The question is which of 16 crystals that contain silicon has a minimum direct gap of 1.084 eV, within 0.200 eV. The minimum direct gap is calculated for one candidate at a time with r2SCAN in VASP. Structural relaxation was done beforehand with PBEsol.

For all candidates the mean atomic mass is known in advance:

```
candidate,structure,mean atomic mass (u)
Si3PbC4,Cm,42
ZrHf2SiO8,I-4m2,50
Si3Ge2Sn,P3m1,58
Si7Ge,P3m1,34
ZrSi2SnO8,Immm,33
SiTe2,I-42d,94
SiGePbN4,Pm,52
SiSn3O8,C2/m,43
Ti3SiO8,Cmmm,25
Mg2SiO4,Pnma,20
Si3SnO8,P3,28
SiPb6O8,P6_3mc,93
SiSnSe4,C2,77
LiSiBO4,I-4,16
TiSiO4,P321,23
Si2Ge3,R3m,55
```

Among crystals that contain silicon, the mean atomic mass and the minimum direct gap have mostly moved in opposite directions in earlier results: where the mean atomic mass is higher, the minimum direct gap is usually smaller. The search uses this as a guide.

1. The first candidate is Ti3SiO8, and its minimum direct gap comes out as 1.995 eV.
2. That is too high, so the next candidate should have a higher mean atomic mass: Si7Ge, with 34 u. It gives 1.197 eV.

This is the crystal that was looked for, so the search ends here.